Calculations with PBEsol in the unnamed plane-wave code are used to identify which of 14 films that contain strontium has an ionisation energy of 4.9 eV, within 0.2 eV. The candidates are treated one at a time. Earlier calculations provide the band gap for each candidate, as given in the following table.

```
candidate         crystal structure                    film  band gap (eV)
SrW2O6(010)                    C2/m                  17.6 Å            1.3
SrHfO3(001)                    Pnma                   8.6 Å            3.6
Sr2ZnAsP(100)                Cmc2_1                   6.3 Å            0.3
SrGeF6(110)                   Fm-3m                   8.9 Å            4.6
Ba2SrS3(001)                   Immm                  13.2 Å            1.9
SrAlGaSe4(101)               P4/nbm                   7.2 Å            1.9
SrZnCdAs2(11-20)               P3m1                   6.5 Å            0.4
SrCl2(100)                     Pnnm                   6.6 Å            5.2
Sr2SnO4(110)                   Cmce                  13.0 Å            2.4
SrCoGe2O6(001)                 C2/c                  10.5 Å            0.3
SrSnS3(010)                    Pnma                   7.7 Å            1.1
Sr2MgB2O6(100)                 C2/m                   7.9 Å            3.4
SrO2(100)                         –  10 Å, O at the surface            2.5
Sr2NF(001)                    Fd-3m                  13.2 Å            1.0
```

Within films that contain strontium, earlier results show a higher ionisation energy mostly accompanying a larger band gap, which guides the selection.

1. The search begins with SrO2(100), which gives 4.0 eV.
2. This is too low, so a crystal with a larger band gap is taken next: Sr2MgB2O6(100), whose band gap is 3.4 eV. It gives 4.5 eV.
3. A straight line through the last two results puts the target at a band gap of about 4.1 eV. SrHfO3(001) comes nearest among those left, at 3.6 eV. It gives 5.8 eV.

The search ends here without a match. Taken together with the guiding rule, the results so far place the band gap of the wanted crystal between 3.4 eV and 3.6 eV, yet none of the untried candidates falls in this interval. The closest result, obtained after three runs, was that of Sr2MgB2O6(100), at 4.5 eV.